Aim of this experiment: find the share of Al replaced by Sn that brings the lattice parameter a of Al2Cu (I4/mcm) to 6.650 Å (tolerance 0.030 Å). Method: PBEsol, as implemented in VASP 6.6.1. No settings other than 0, 25, 50, 75 and 100 % can be used for a run.

We begin with 0 %, which yields 5.996 Å.
The first run used a setting at one end of the available range, and its result came out too low. Only settings on one side are left to try, so the next run uses 25 %. It gives 6.126 Å.
The last change helped but did not go far enough. Going on to 75 % gives 6.464 Å.
The direction was right, but the step was too short. The next run is at 100 %, further on. It gives 6.655 Å.
This lies within the tolerance around the target of 6.650 Å, so the search ends after four runs.